The question is which thickness of a film with (11-20) faces brings the electron affinity of Zn3HgS4 (P3m1) to 4.100 eV, within 0.020 eV. Calculations with r2SCAN+rVV10 in the unnamed plane-wave code answer it. These calculations start from structures relaxed with HSE06. The available settings are 3.9, 5.8, 7.7 and 9.6 Å. No others can be run.

Starting at 7.7 Å yields 4.056 eV. Too low. A probe at 3.9 Å is needed to find the direction. It yields 3.563 eV.

Wrong direction. The next setting, 9.6 Å, lies on the other side. It yields 4.104 eV. This meets the target of 4.100 eV within the tolerance. The search stops after three runs.